Let us ask at what strain along [1-100] under uniaxial stress the minimum direct gap of W3MoSe4S4 (P3m1) equals 1.33 eV, allowing a tolerance of 0.01 eV. The answer comes from calculations with PBE+D3(BJ), made in VASP 6.6.1. We are restricted to the settings -2.4, -1.2, 0, +1.2 and +2.4 %, since these are the only ones for which calculations can be run.

The search starts at +1.2 %, where the calculation gives 1.13 eV. That lies below the target, but from one point we cannot yet tell the direction. A second run at 0 % gives 1.20 eV.

The last two runs, joined by a straight line, point to roughly −2.2 %. At −2.4 %, the nearest available setting, the result is 1.33 eV. With this result inside the tolerance, the search is complete. It took three runs.

For reference, the runs are gathered below in the sequence in which they were performed.

```
strain (%)  minimum direct gap (eV)
1.2                            1.13
0                              1.20
−2.4                           1.33
```